The task is to find the biaxial strain in the (001) plane at which FeN (zinc blende) has an in-plane stress of -4.813 GPa. A deviation of 0.600 GPa is allowed. Each run uses PBEsol in Quantum ESPRESSO 7.5. Only a fixed set of settings is available. These are -2.4, -1.2, +1.2 and +2.4 %.

The first setting tried is +2.4 %. It yields 6.375 GPa. So far the result is too high. Since more stretching needs more tensile stress, we move to +1.2 %. The result is 2.980 GPa. A linear estimate from the last two runs points to about -1.6 %. We take the nearest setting, -1.2 %. The result is -2.557 GPa. A straight line through the last two runs reaches the target at about -2.2 %. The nearest available setting is -2.4 %. It gives -4.733 GPa. The result agrees with -4.813 GPa within the tolerance. The search ends after four runs.